At which pressure does the lattice parameter c of HfZnP2 (R3m) reach 19.238 Å, within 0.020 Å? This is answered with PBE calculations in VASP 6.6.1. Calculations can be carried out only at the following settings: 0, 1, 2 and 4 GPa.

The first run, at 0 GPa, gives 19.346 Å.

At this stage the value is too high. Given that pressure usually shortens the lattice parameters, 2 GPa is the setting to try next, and it gives 19.124 Å.

A straight line through the last two runs reaches the target at about 1.0 GPa. The nearest available setting is 1 GPa, which gives 19.232 Å.

Here the result falls within the tolerance, which concludes the search.